Screening crystals with the wurtzite structure for a target elastic constant C44

Goal: an elastic constant C44 of 37.5 GPa, within 6.0 GPa, among 13 crystals with the wurtzite structure. One candidate per run, calculated with PET-OMAD-S in UPET 0.3.1.

The table lists the mean nearest-neighbour distance for each candidate, taken from earlier calculations.

| candidate | mean nearest-neighbour distance (Å) |
|---|---|
| SiC | 1.8839 |
| BeO | 1.6448 |
| MgSe | 2.5686 |
| LiF | 1.8642 |
| ZnTe | 2.6292 |
| BP | 1.9530 |
| CuI | 2.5741 |
| HgSe | 2.6548 |
| AlP | 2.3664 |
| BN | 1.5587 |
| SiGe | 2.3925 |
| BAs | 2.0655 |
| GaBi | 2.7371 |

For crystals with the wurtzite structure, the elastic constant C44 is mostly lower where the mean nearest-neighbour distance is larger, according to earlier results. The next candidate is chosen on this basis.

BP comes first and gives 117.6 GPa. Too high. A candidate with a larger mean nearest-neighbour distance is next, SiGe (2.3925 Å), which gives 40.5 GPa. The crystal therefore meets the target 37.5 GPa, which completes the search.